Here we have 13 crystals that contain arsenic, and we want the one whose density is 2.5 g/cm³, within 0.1 g/cm³. We'll compute density candidate by candidate with PBEsol in VASP 6.6.1.

We already have the mean atomic mass for every candidate, listed below.

```
candidate	structure	mean atomic mass (u)
Sr6GaAs5	P6_3/mcm	80.84
Al6Sb2AsP3	C2	47.77
Al6Sb3As2P	P3m1	59.00
Al3Ga4BAs4N4	P3m1	45.40
GaAs	Pa-3	72.32
InNi2AsO6	R3	40.31
GaInAsP	I2_12_12_1	72.61
HfNi4AsP	Cmmm	74.17
Na4AsF	R-3m	30.98
GaInAsP	P222_1	72.61
CdHgAs4	P222_1	102.11
Zn2AsI	P-6m2	83.15
Al2Ga3InAs6	P3m1	68.96
```

So to pick the next candidate, we lean on what earlier results show for crystals that contain arsenic: those with a higher mean atomic mass mostly have a higher density. We start with Sr6GaAs5, and its density comes out at 4.0 g/cm³. Since the result is above the target, we pick Al2Ga3InAs6 with its lower mean atomic mass of 68.96 u. That gives 4.8 g/cm³. So Al2Ga3InAs6 took us further from the target, even though mean atomic mass said otherwise. Mean atomic mass is only a rough guide, and the search continues. Since the result is above the target, we pick Al3Ga4BAs4N4 with its lower mean atomic mass of 45.40 u. That gives 4.8 g/cm³. Too high. Next is Na4AsF, whose mean atomic mass is lower at 30.98 u, and it gives 2.5 g/cm³. So this is the crystal we were looking for.